**Finding a target volume per atom within crystals that contain indium**

Here 15 crystals that contain indium are searched for a volume per atom of 19.5 Å³, within 0.6 Å³. WC runs in SIESTA 5.4.2 take them one after another. Candidates with their known mean atomic mass:

```
candidate          mean atomic mass (u)
GaInBi2O6 (R3)                     69.8
InSb2P3 (P-6m2)                    75.2
AlInO3 (R-3)                       38.0
InCu2 (P6_3/mmc)                   80.6
In2Pd9Sn (P-3m1)                  108.8
In4AuPd (P4/mmm)                  127.1
InSe (I4/mcm)                      96.9
InNiAuSn (P3m1)                   122.3
GaInCu2O4 (P-3m1)                  47.0
LiInSnSb2 (P-4m2)                  96.8
LiIn (Fd-3m)                       60.9
ScInN2 (P-1)                       46.9
Ga2InCu3O6 (C2/m)                  45.1
InSe (Pnnm)                        96.9
Li4ZnIn2Co (R3m)                   47.7
```

For crystals that contain indium, a higher mean atomic mass has mostly come with a larger volume per atom in earlier results, and the choice uses this.

A first run on LiInSnSb2 returns a volume per atom of 32.8 Å³. The last result is above the target, so the search moves to a lower mean atomic mass. AlInO3, with 38.0 u, gives 10.7 Å³. The last two points suggest, on a straight line, a mean atomic mass of about 61.4 u. With 60.9 u, LiIn is the closest remaining choice, giving 19.9 Å³. This is the crystal that was looked for.